This search runs through 9 crystals that contain aluminium one at a time, calculating the density with PBE+D3(BJ) in CP2K, until one gives 4.9 g/cm³ within 0.1 g/cm³. The mean atomic mass of every candidate is already known and is listed below.

<table>
<tr><th>candidate</th><th>structure</th><th>mean atomic mass (u)</th></tr>
<tr><td>AlGaInAs3</td><td>P3m1</td><td>72.72</td></tr>
<tr><td>Al2In2Sb3As</td><td>Cmm2</td><td>90.48</td></tr>
<tr><td>Al6PN5</td><td>P3m1</td><td>21.91</td></tr>
<tr><td>Al2O3</td><td>Cmcm</td><td>20.39</td></tr>
<tr><td>AlGaIn2Se6</td><td>R3</td><td>80.02</td></tr>
<tr><td>AlGa6As4N3</td><td>R3m</td><td>56.22</td></tr>
<tr><td>NaAlSi</td><td>P4/nmm</td><td>26.02</td></tr>
<tr><td>Al2SbP</td><td>P-4m2</td><td>51.67</td></tr>
<tr><td>Al3InSbAs3</td><td>Ima2</td><td>67.79</td></tr>
</table>

The search is guided by earlier results for crystals that contain aluminium, in which a higher mean atomic mass mostly came with a higher density.

For Al2SbP, the first candidate, the density is 3.5 g/cm³.

Below target, so the next candidate is AlGaIn2Se6, with a higher mean atomic mass of 80.02 u. It gives 5.7 g/cm³.

A straight line through the last two results puts the target at a mean atomic mass of about 69.71 u. Of the remaining candidates, Al3InSbAs3 comes nearest (67.79 u) and gives 4.4 g/cm³.

Fitting a straight line to the last two points places the target near a mean atomic mass of 72.49 u. AlGaInAs3, with 72.72 u, is nearest among those left and yields 4.9 g/cm³.

This matches 4.9 g/cm³ within the tolerance. The search ends here.